### LiAlS2 (P3m1) with the biaxial strain in the (0001) plane varied to match a required minimum direct gap

For LiAlS2 (P3m1), the question was which biaxial strain in the (0001) plane would bring the minimum direct gap to 1.407 eV, within 0.020 eV. Runs with PBEsol in VASP were made to settle it. Calculations were limited to the settings -3, -1.5, 0, +1.5 and +3 %.

We began at 0 % and obtained 1.512 eV. The value was too high. Since one run could not tell us the direction, we tried -3 % next and obtained 1.695 eV. Treating the last two results as lying on a straight line gave an estimate of about +1.7 %, so the next run was made at +1.5 %, yielding 1.406 eV. This was within the tolerance of the target, and the search ended after three runs.

The table below lists every run described above, in the order in which it was carried out.

| strain (%) | minimum direct gap (eV) |
|---|---|
| 0 | 1.512 |
| -3 | 1.695 |
| 1.5 | 1.406 |